Tuning the minimum optical phonon frequency of TiSiO4 (Cmmm) by biaxial strain in the (010) plane

The aim is to find the biaxial strain in the (010) plane that gives TiSiO4 (Cmmm) a minimum optical phonon frequency of 139.0 cm⁻¹, to within 5.0 cm⁻¹. Runs with rigid-ion Morse in LAMMPS settle the question. Runs are available only at the following settings: -2.25, -1.5, -0.75 and 0 %.

The first calculation is done at 0 % and comes out at 39.5 cm⁻¹. A first run at the edge of the range gave too low a value. There is nothing further out to try, so the search moves inward to -1.5 %, which yields 120.3 cm⁻¹. The last step went the right way but not far enough, so the next run goes further, to -2.25 %. It gives 141.8 cm⁻¹. This is close enough to 139.0 cm⁻¹, so no further runs are needed. An interpolation between the runs puts the point of exactly 139.0 cm⁻¹ at about -2.152 %.